Our question concerns CaF2 (fluorite): what share of Ca replaced by Pb brings its volume per atom to 13.46 Å³, give or take 0.20 Å³? To find out, we run r2SCAN calculations in VASP. Keep in mind that runs are available only at 0, 25, 50, 75 and 100 %, so the answer has to be one of these values.

At 50 %, where we start, the calculation gives 15.35 Å³. This is too high, and from a single run we cannot tell which way to go, so we make a second run at 100 %. It gives 17.28 Å³. A straight line through the last two runs reaches the target at about 1 %. The nearest available setting is 0 %, and it gives 13.50 Å³. This lies within the tolerance of the target, so the search ends here.